## Crystals of space group Pm-3m that contain fluorine: selection by shear modulus

Target: shear modulus of 20.33 GPa, tolerance 1.00 GPa, among 17 crystals of space group Pm-3m that contain fluorine. Shear modulus is computed per candidate, using PET-MAD-S 1.6 in UPET. For each candidate, formation energy is already known from earlier calculations:

```
candidate  formation energy (eV/atom)
Ca3PF3                        −2.8843
Na4BrF3                       −2.4775
Na4Br3F                       −2.0327
Sn3PbF8                       −2.3783
Hg3NF3                        −0.6414
NaAg3F4                       −1.5842
CsK3F4                        −2.8877
SrCd3F8                       −2.9423
BaSr3F8                       −4.2505
CsRb3F4                       −2.8782
CaPb3F8                       −2.9990
Na4H3F                        −0.9451
Ca3PbF8                       −3.8323
Ba3CdF8                       −3.7438
Cs3KF4                        −2.8583
Sr3CdF8                       −3.8200
Na4HF3                        −2.2992
```

Among crystals of space group Pm-3m that contain fluorine, earlier results link a higher formation energy to a lower shear modulus in most cases. The search uses this to pick the next candidate.

First candidate: Ca3PF3. Shear modulus: 36.06 GPa. This is too high, so a crystal with a higher formation energy comes next: Na4H3F, whose formation energy is −0.9451 eV/atom. It gives 24.75 GPa. The result is above target, so Hg3NF3, with a higher formation energy of −0.6414 eV/atom, is next. It gives 20.05 GPa. This crystal meets the target within tolerance. The search stops here.